The question now is at which share of S replaced by Se the mean nearest-neighbour distance of MgCdS2 (P3m1) reaches 2.504 Å, to within 0.006 Å. I answer it with LAK calculations in VASP. My calculations are limited to the following settings: 0, 16.7, 66.7, 83.3 and 100 %.

The first run, at 66.7 %, gives 2.541 Å. The result lies above the target, and a second run is needed to find the direction. At 0 % it comes out at 2.487 Å. If the value changed linearly, the target would be reached at about 21 %. The closest available setting is 16.7 %. It gives 2.504 Å. With 2.504 Å at 16.7 %, I have reached 2.504 Å within the tolerance, after three runs in total.